I want the pressure at which Al2InP3 (P3m1) has a minimum direct gap of 2.10 eV, to within 0.02 eV. To find it, I run PBEsol calculations in FLEUR MaX-R8.1. Before these calculations, I relaxed the crystal structures with PBE. Only the following settings can be computed: 0, 2, 4, 6 and 8 GPa.

Starting at 0 GPa, I get 1.66 eV. I began with the setting at the end of the range. The value there is too low, so the remaining candidates all lie on one side, and I continue with 2 GPa, which gives 1.81 eV. From the last two points, a straight line gives roughly 5.9 GPa. The closest setting I can use is 6 GPa, and it gives 2.05 eV. The direction was right, the step too small, so I try 8 GPa further on, which gives 2.11 eV. This satisfies the tolerance, so no further run is needed.